Screening crystals of space group P4/mmm for a desired transverse speed of sound

The aim is to find, among 10 crystals of space group P4/mmm, one with a transverse speed of sound of 1.69 km/s within 0.07 km/s. Candidates are calculated one at a time with MACE-MPA-0 in MACE 0.3.16. For each candidate, previous calculations provide the mean nearest-neighbour distance, as shown below.

```
candidate   mean nearest-neighbour distance (Å)
CaTiAl2O6                                1.9632
TiRu2Ge                                  2.6296
TiTaW2                                   2.7824
LaV2AgO6                                 2.0960
CoRu2Mo                                  2.6602
Na2ClF                                   2.6641
HfWC2                                    2.2422
Cs2SnPbCl6                               3.0665
Ba2ZrRuO6                                2.2231
Ba2TiRuO6                                2.1820
```

The choice is guided by earlier results for crystals of space group P4/mmm: in these, a larger mean nearest-neighbour distance mostly accompanies a lower transverse speed of sound.

The calculation for HfWC2, the first candidate, gives a transverse speed of sound of 3.73 km/s. Since the result is too high, Cs2SnPbCl6 is chosen next for its larger mean nearest-neighbour distance of 3.0665 Å. The result is 1.71 km/s. This crystal is the one sought, and the search ends here.